Using UPET 0.3.1 with PET-OMAD-S, a series of runs for Sr2BrN (R-3m) was made to locate the share of Sr replaced by Ba that gives a mean nearest-neighbour distance of 2.842 Å to within 0.004 Å. At 0, 25, 50, 75 and 100 %, and at no other setting, runs could be performed.

At 25 %, the initial value is 2.767 Å. Because the value is too low and one point alone gives no direction, the next run is placed at 0 %. It yields 2.758 Å. Because the previous change moved the result away from the target, the setting is taken to the opposite side, 75 %, giving 2.852 Å. The target lies between the results at 25 % and 75 %, so the next run is at 50 %, between the two, and gives 2.841 Å. The result meets the target of 2.842 Å within the tolerance, which ends the search.